## Picking one of the crystals that contain zirconium by its formation energy

The question was which of 9 crystals that contain zirconium had a formation energy of -0.620 eV/atom, within 0.050 eV/atom. I calculated the formation energy for one candidate at a time with PBEsol in Quantum ESPRESSO.

The mean nearest-neighbour distance of each candidate was already known from earlier calculations:

| candidate | structure | mean nearest-neighbour distance (Å) |
|---|---|---|
| ZrHf4N5 | Immm | 2.240 |
| ZrHfCo4Si2Ge2 | Amm2 | 2.352 |
| ZrTi2NbSi6Ge2 | C2 | 2.569 |
| ZrHf7N8 | P-6m2 | 2.250 |
| ZrTiN2 | P4/mmm | 2.197 |
| ZrTiSe4 | P2_1/m | 2.602 |
| ZrAlNi2 | P6_3/mmc | 2.496 |
| ZrTi2CN2 | I4mm | 2.100 |
| BaSrZrTiO6 | P4mm | 2.140 |

I relied on a trend seen in earlier results for crystals that contain zirconium: a larger mean nearest-neighbour distance mostly came with a higher formation energy.

1. The first candidate was ZrTiN2, and its formation energy came out as -1.885 eV/atom.
2. That was too low, so I took a crystal with a larger mean nearest-neighbour distance next: ZrAlNi2, with a mean nearest-neighbour distance of 2.496 Å. It gave -0.635 eV/atom.

With this crystal inside the tolerance, the search was complete after two runs.